PBE calculations in Quantum ESPRESSO, one candidate at a time, are used to find which of 10 crystals that contain tellurium has a Fermi velocity of 3.3 ×10⁵ m/s to within 0.1 ×10⁵ m/s. From earlier calculations, the mean nearest-neighbour distance of each candidate is known:

<table>
<tr><th>candidate</th><th>structure</th><th>mean nearest-neighbour distance (Å)</th></tr>
<tr><td>AsTe</td><td>zinc blende</td><td>2.87</td></tr>
<tr><td>LiGaTeO</td><td>P3m1</td><td>2.38</td></tr>
<tr><td>NiTe</td><td>NiAs type</td><td>2.67</td></tr>
<tr><td>NiPdTeSe</td><td>P3m1</td><td>2.61</td></tr>
<tr><td>ScTe</td><td>rock salt</td><td>2.95</td></tr>
<tr><td>CoNiTe2</td><td>P-3m1</td><td>2.64</td></tr>
<tr><td>Zn2TeSe</td><td>P-6m2</td><td>2.77</td></tr>
<tr><td>Cr2TeSe</td><td>P-6m2</td><td>2.75</td></tr>
<tr><td>CuSnTeSe</td><td>R3m</td><td>2.78</td></tr>
<tr><td>BiTe</td><td>rock salt</td><td>3.25</td></tr>
</table>

Earlier results for crystals that contain tellurium show that those with a larger mean nearest-neighbour distance mostly have a higher Fermi velocity. This guides the choice of the next candidate. Starting with ScTe: 5.5 ×10⁵ m/s. The result is too high. Moving to a smaller mean nearest-neighbour distance, Cr2TeSe at 2.75 Å gives 3.3 ×10⁵ m/s. The result is close enough to 3.3 ×10⁵ m/s, and the search ends with this crystal.